The target is an elastic constant C11 of 313 GPa, within 10 GPa, among 15 crystals that contain gallium. Each candidate is calculated in turn with PBEsol, using VASP.

Known values of the mean nearest-neighbour distance from earlier calculations are collected for all candidates here.

```json
[
  {"candidate": "KGaO2 (R-3m)", "mean nearest-neighbour distance (Å)": 2.1936},
  {"candidate": "CrGaCo2 (Heusler)", "mean nearest-neighbour distance (Å)": 2.4426},
  {"candidate": "Ga2CdTe4 (I-4)", "mean nearest-neighbour distance (Å)": 2.6590},
  {"candidate": "Ga3In2Sb5 (I-4m2)", "mean nearest-neighbour distance (Å)": 2.7060},
  {"candidate": "AlGa2Sb2P (I-4m2)", "mean nearest-neighbour distance (Å)": 2.5306},
  {"candidate": "GaIn3Sb2P2 (R3m)", "mean nearest-neighbour distance (Å)": 2.5687},
  {"candidate": "GaAl3N4 (I-42m)", "mean nearest-neighbour distance (Å)": 1.8999},
  {"candidate": "Li2MgGa (P6_3/mmc)", "mean nearest-neighbour distance (Å)": 2.6684},
  {"candidate": "ZnGaInSe4 (I-4)", "mean nearest-neighbour distance (Å)": 2.4581},
  {"candidate": "Al2GaBN4 (P3m1)", "mean nearest-neighbour distance (Å)": 1.7715},
  {"candidate": "YGaO3 (R32)", "mean nearest-neighbour distance (Å)": 2.0637},
  {"candidate": "YGaN2 (P-6m2)", "mean nearest-neighbour distance (Å)": 2.1673},
  {"candidate": "GaBiO3 (cubic perovskite)", "mean nearest-neighbour distance (Å)": 2.0859},
  {"candidate": "Ga2FePt (P4/mmm)", "mean nearest-neighbour distance (Å)": 2.5254},
  {"candidate": "GaCuAg (P3m1)", "mean nearest-neighbour distance (Å)": 2.6016}
]
```

In earlier results for crystals that contain gallium, crystals whose mean nearest-neighbour distance is larger mostly had a lower elastic constant C11. The search follows this rule within the family. A first calculation, for Ga3In2Sb5, yields 84 GPa. The value is below the target. A candidate with a smaller mean nearest-neighbour distance, YGaO3 at 2.0637 Å, gives 290 GPa. Joining the two latest results by a straight line points to a mean nearest-neighbour distance of roughly 1.9920 Å. GaAl3N4, with 1.8999 Å, is nearest among those left and yields 284 GPa. The result for GaAl3N4 moved away from the target, against the rule of thumb, so the mean nearest-neighbour distance is not all that counts. Since the result falls short of the target, Al2GaBN4 follows, its mean nearest-neighbour distance being smaller at 1.7715 Å. The result is 318 GPa. The search ends here, since this crystal meets the target of 313 GPa.